Using PBEsol in VASP, I search for the strain along [010] under uniaxial stress that gives GaIn2P3 (Imm2) a volume per atom of 23.51 Å³, with a tolerance of 0.02 Å³. Runs are possible at -1.6, -0.8, 0, +0.8 and +1.6 %, and at no settings outside this list.

The run at −1.6 % comes first and gives 23.32 Å³.

So far the result has been too low. Stretching a crystal usually gives it more volume, which is why I chose 0 % for the next run. The result was 23.50 Å³.

This result is close enough to the target of 23.51 Å³, and I end the search after two runs.